The question is at which strain along [010] under uniaxial stress the uniaxial stress of Ti2Ta3C5 (C2/m) reaches 4.3 GPa, within 1.0 GPa. I answered it with MACE-MPA-0 calculations in MACE. The available settings for runs are -1.5, -0.75, +0.75 and +1.5 %, and no others.

Starting at −1.5 % gives −10.4 GPa.

The value so far is too low. Since more stretching needs more tensile stress, the next run was −0.75 %, which gave −5.0 GPa.

A linear estimate through the last two runs gives about +0.54 %. +0.75 % is the nearest setting there, with 4.6 GPa.

This lies within the tolerance of the target, which ends the search.